Finding the thickness of a film with (110) faces that gives InSb (zinc blende) the wanted ionisation energy

For InSb (zinc blende), we search for the thickness of a film with (110) faces that gives an ionisation energy of 4.610 eV, within 0.004 eV. Each run uses LDA in SIESTA 5.4.2. A relaxation with PBEsol provides the crystal structures for these calculations. We pick the answer from 6.9, 9.2, 11.5 and 13.8 Å, because those are the only settings we can run.

Starting at 6.9 Å, we obtain 4.690 eV. Our first run sits at an extreme setting, and its value comes out too high. Only settings on one side remain, so we try 11.5 Å next, which gives 4.619 eV. The last step goes the right way but not far enough, so we continue to 13.8 Å. It gives 4.609 eV. This meets the target of 4.610 eV within the tolerance, which ends the search after three runs.